Crystals with the half-Heusler structure that contain phosphorus screened by elastic constant C11

The question was which of 10 crystals with the half-Heusler structure that contain phosphorus had an elastic constant C11 of 225 GPa, within 5 GPa. It was answered by PBEsol calculations in VASP, one candidate after another.

Values of the formation energy were available from earlier calculations for all candidates. They are collected in the table below.

```
candidate,formation energy (eV/atom)
LiCdP,-0.468
NaZnP,-0.224
LiHgP,-0.331
ScPdP,-1.070
YPtP,-1.084
ScNiP,-1.112
LiMgP,-0.765
HfRhP,-1.042
MnPtP,-0.221
NbRuP,-0.594
```

Earlier results for crystals with the half-Heusler structure that contain phosphorus showed that those with a higher formation energy mostly had a lower elastic constant C11. This guided the choice of candidates.

1. The search began with LiMgP, whose elastic constant C11 came out as 114 GPa.
2. This was too low, so a crystal with a lower formation energy came next: ScNiP, with a formation energy of -1.112 eV/atom. It gave 241 GPa.
3. From the last two results, a straight line pointed to a formation energy of about -1.068 eV/atom. The remaining crystal closest to this was ScPdP, with -1.070 eV/atom. Its result was 165 GPa.
4. Being too low, this pointed to a crystal with a lower formation energy. The choice was YPtP, with -1.084 eV/atom, and it gave 168 GPa.

The search ended without a match. Based on the results obtained and the rule that guided the search, the wanted crystal was expected to have a formation energy between -1.112 eV/atom and -1.084 eV/atom, but none of the untried candidates fell in that range. The closest result was that of ScNiP, at 241 GPa.